## Searching films with (11-20) faces for a target density of states near the Fermi level

The task is to find which of 9 films with (11-20) faces has a density of states near the Fermi level of 0.413 states/eV per atom, to within 0.030 states/eV per atom. We work through the candidates one by one. The calculations use r2SCAN in VASP 6.6.1. Earlier calculations give the mean nearest-neighbour distance for each candidate. They are listed in the table below.

| candidate | crystal structure | film | mean nearest-neighbour distance (Å) |
|---|---|---|---|
| ZnCuTe2(11-20) | P3m1 | 6.2 Å | 2.53 |
| Ag2F(11-20) | CdI2 type | 7.4 Å | 2.43 |
| ZrTiN2(11-20) | P-6m2 | 7.6 Å | 2.07 |
| AgRu(11-20) | R-3m | 8.1 Å | 2.59 |
| ZrTi2(11-20) | P-6m2 | 4.7 Å | 2.76 |
| ScBC(11-20) | P6_3/mmc | 5.8 Å | 1.89 |
| TaWN2(11-20) | P-6m2 | 5.8 Å | 2.09 |
| ScTaN2(11-20) | P6_3/mmc | 4.6 Å | 2.02 |
| MgZr(11-20) | R-3m | 6.1 Å | 2.94 |

For films with (11-20) faces, earlier results show that the mean nearest-neighbour distance and the density of states near the Fermi level mostly rise together. So a larger mean nearest-neighbour distance points to a higher density of states near the Fermi level. I chose candidates with this in mind.

For ZrTi2(11-20), the first candidate, we get 1.347 states/eV per atom. The value is too high, so the next crystal needs a smaller mean nearest-neighbour distance. We try ScTaN2(11-20) (2.02 Å) and get 0.421 states/eV per atom. This is within the tolerance. So this crystal is the one, found after two runs.